## Finding the share of As replaced by Sb that gives AlAs (rock salt) a chosen volume per atom

Here the share of As replaced by Sb serves as the setting to be tuned. The goal is a volume per atom of 22.51 Å³ for AlAs (rock salt), within 0.20 Å³, as calculated with LDA in CP2K. The search is restricted to 0, 25, 50, 75 and 100 %, since runs are possible at these settings alone.

The first run, at 50 %, gives 20.30 Å³.
The first value falls below the target. A second run at 100 % is needed to find the direction, and it gives 22.64 Å³.
The result meets the target of 22.51 Å³ within the tolerance. No further run is needed, and the search ends after two runs.